The question is at which pressure the lattice parameter a of GaAs (zinc blende) comes to 5.76 Å to within 0.01 Å. It is answered by calculations with GFN1-xTB in tblite. Only the settings 0, 1.5, 3 and 6 GPa are available for the calculations.

At 0 GPa the first result is 5.78 Å. At this stage the result is too high, and pressure usually shortens the lattice parameters. Setting 3 GPa is therefore run next. It gives 5.68 Å. The target is bracketed by the runs at 0 GPa and 3 GPa. A run at 1.5 GPa, inside that range, gives 5.72 Å. No setting meets the tolerance. The target of 5.76 Å lies between the results for the neighbouring settings 0 GPa and 1.5 GPa, but neither result is close enough. The nearer is 0 GPa, with 5.78 Å. A straight line between the two results reaches the target at about 0.5 GPa.